Pressure as a control on the mean nearest-neighbour distance of ZrSnPb2O6 (Fm-3m)

Using PBEsol in VASP, we look for the pressure that brings the mean nearest-neighbour distance of ZrSnPb2O6 (Fm-3m) to 2.200 Å, allowing a tolerance of 0.002 Å. It should be kept in mind that the calculations were restricted to 0, 2.5, 5 and 7.5 GPa.

At 0 GPa, the initial run returns 2.217 Å.

The current value is too high, and the physics offers a clear guide here: pressure usually brings the atoms closer together. Following this, the search turns to 5 GPa, where the value is 2.196 Å.

The target lies between the results at 0 GPa and 5 GPa, so the next run is at 2.5 GPa, between the two. It gives 2.206 Å.

The settings 2.5 GPa and 5 GPa are neighbours in the available range, and the target of 2.200 Å lies between their results, yet neither result falls within the tolerance. The closest is 5 GPa, with 2.196 Å. A straight line between the two results would reach the target at about 4.0 GPa.

All runs mentioned in this section appear in the table below, listed chronologically.

| pressure (GPa) | mean nearest-neighbour distance (Å) |
|---|---|
| 0 | 2.217 |
| 5 | 2.196 |
| 2.5 | 2.206 |